The volume per atom of Li2CuBi (Heusler) depends on the pressure. We look for the setting that gives 14.0 Å³, within 0.2 Å³. Each run uses PBEsol in GPAW. We restrict the search to the settings we can compute, which are 0, 4, 8, 12 and 16 GPa.

The first run, at 0 GPa, gives 16.6 Å³. Our current result is too high. Because pressure lowers the volume per atom, we choose 8 GPa next. That run gives 14.6 Å³. The last two runs give a linear estimate of about 10.4 GPa. We choose 12 GPa, the closest setting, and find 13.9 Å³. We are within the tolerance now, and the search stops after three runs.

Here are all the runs in order.

| pressure (GPa) | volume per atom (Å³) |
|---|---|
| 0 | 16.6 |
| 8 | 14.6 |
| 12 | 13.9 |